## Solution sheet: biaxial strain in the (001) plane and the static permittivity of BaClF (P4/nmm)

Task: find the biaxial strain in the (001) plane at which BaClF (P4/nmm) has a static permittivity of 11.0, within 0.1. The runs use PBE in VASP. Runs are possible only at 0, +0.8, +1.6 and +2.4 %.

Start at 0 %. The result is 10.0.

The first run sat at an end of the range. Its value was too low. So only the settings on one side are left. We try +0.8 % next and get 10.4.

Right direction, not far enough. We continue to +1.6 % and get 10.8.

The direction was right, but the step was too short. So we go on to +2.4 %. The result is 11.3.

No available setting hits 11.0. It lies between the results for +1.6 % and +2.4 %, and both are outside the tolerance. The best is +1.6 %, with 10.8. A straight line between the two results gives about +1.92 %.

Here are all the runs, in the order in which they were made.

```json
[
  {"strain (%)": 0, "static relative permittivity": 10.0},
  {"strain (%)": 0.8, "static relative permittivity": 10.4},
  {"strain (%)": 1.6, "static relative permittivity": 10.8},
  {"strain (%)": 2.4, "static relative permittivity": 11.3}
]
```